NaF (rock salt): vary biaxial strain in the (001) plane until the density is 2.90 g/cm³ (tolerance 0.01 g/cm³). Calculated with PBEsol using Quantum ESPRESSO. Runs are available only at -1.6, -0.8, 0, +0.8 and +1.6 %.

Run 1, at +0.8 %: 2.79 g/cm³.

Value so far is too low. Since stretching a crystal usually lowers its density, the next setting is −0.8 %, which gives 2.86 g/cm³.

Estimate by straight line: −1.71 %. Next run at −1.6 %: 2.90 g/cm³.

The result is close enough to 2.90 g/cm³. Search ends.